## Rh (fcc): setting the density by share of Rh replaced by Ni

Calculations in SevenNet with SevenNet-0 are used here. They should find the share of Rh replaced by Ni at which Rh (fcc) reaches a density of 9.84 g/cm³, within 0.10 g/cm³. Only a limited set of settings is available. It consists of 0, 25, 50, 75 and 100 %.

Run one is at 50 %. It yields 10.51 g/cm³. That is too high. One run does not show which way to go. So a second run follows at 100 %. It gives 9.06 g/cm³.

By a straight line through the last two points, the target lies at about 73 %. The run at 75 %, the nearest setting, gives 9.82 g/cm³. Close enough. The target of 9.84 g/cm³ is reached, and the search ends after three runs.

The next table collects the runs described above. Their order is the order in which they were made.

\begin{tabular}{lr}
\hline
share replaced (\%) & density (g/cm³) \\
\hline
50 & 10.51 \\
100 & 9.06 \\
75 & 9.82 \\
\hline
\end{tabular}